Using LDA in SIESTA 5.4.2, the pressure is varied until the volume per atom of Ge (diamond) lies within 0.1 Å³ of 21.6 Å³. Only the settings 0, 1, 2 and 4 GPa were available for the runs.

A first run is made at 0 GPa and gives 22.8 Å³. It is known that pressure lowers the volume per atom. With the current value too high, this points to 1 GPa, and the result there is 22.5 Å³.

A straight line through the last two runs reaches the target at about 4.0 GPa. The nearest available setting is 4 GPa, which gives 21.6 Å³. With this value inside the tolerance, the search stops after three runs.